Goal: among 12 crystals that contain hydrogen, one with a density of 4.21 g/cm³, within 0.20 g/cm³. I run r2SCAN in VASP on the candidates one after the other.

For each candidate I already have the mean atomic mass:

| candidate | structure | mean atomic mass (u) |
|---|---|---|
| KMgH3 | cubic perovskite | 13.3 |
| CaHF | P4_222 | 20.0 |
| HgHF | P4/nmm | 73.5 |
| Rb3SiH7 | P4/mbm | 26.5 |
| NaCuH2S2 | Pm | 25.4 |
| CsBaH3 | cubic perovskite | 54.7 |
| KNaH4N2 | Pm | 11.8 |
| Cs3HF2 | Immm | 73.0 |
| NaHgH3 | cubic perovskite | 45.3 |
| LiHC2O2 | P-1 | 10.7 |
| Y3H5C | P-62m | 31.5 |
| TbH2 | fluorite | 53.6 |

Previous results for crystals that contain hydrogen link a higher mean atomic mass with a higher density in most cases, and I choose the next candidate with that in mind.

For CsBaH3, the first candidate, the result is 3.26 g/cm³. Too low. I moved to Cs3HF2, whose mean atomic mass is higher (73.0 u), and got 4.25 g/cm³. Close enough to 4.21 g/cm³. This is the one.